At which share of P replaced by As does La2Be3P4 (P-6m2) attain a lattice parameter a of 7.51 Å (tolerance 0.01 Å)? This is addressed with PBE calculations performed in GPAW. Calculations are available only at the following settings: 0, 25, 50, 75 and 100 %.

An initial run at 75 % gives 7.66 Å. The value exceeds the target, and the direction of change is not yet known. A run at 100 % gives 7.70 Å. The step went the wrong way. A run on the opposite side, at 50 %, gives 7.59 Å. The linear estimate is 14 %. The nearest setting, 25 %, is calculated next and gives 7.51 Å. The target of 7.51 Å is thus reached within tolerance after four runs.